Target: mean nearest-neighbour distance of SrPtTeO6 (P312) equal to 2.014 Å (tolerance 0.002 Å). Varied: biaxial strain in the (0001) plane. Method: r2SCAN, the unnamed code. Runs exist for -4.5, -3, -1.5 and 0 % only. Other settings are not covered.

The first run, at 0 %, gives 2.017 Å. The current value is too high. Since stretching a crystal usually moves its atoms apart, the next setting is −1.5 %, which gives 2.008 Å. The target 2.014 Å is bracketed but not met. The results for −1.5 % and 0 %, two neighbouring settings, both miss the tolerance. 0 % is the closer of the two, with 2.017 Å. A linear fit through both results meets 2.014 Å at about −0.5 %.